**Locating the pressure at which TiAl3 (I4/mmm) attains a given shear modulus**

Calculations with PET-OMAD-S in UPET are used to locate the pressure at which the shear modulus of TiAl3 (I4/mmm) reaches 95.32 GPa to within 0.60 GPa. Runs are limited to 0, 1.5, 3 and 6 GPa, and no intermediate settings are available.

We begin at 0 GPa, which gives 82.61 GPa. At the extreme setting used first, the value was too low. Settings on one side are therefore the only ones left, and 1.5 GPa was tried next. It gave 86.52 GPa. A straight line through the last two runs reaches the target at about 4.9 GPa. The nearest available setting is 6 GPa, which gives 95.54 GPa. The target value is thus reached within the tolerance, and the search ends at this point.

The table below gives the complete set of runs described here, in chronological order.

```
pressure (GPa)  shear modulus (GPa)
0                             82.61
1.5                           86.52
6                             95.54
```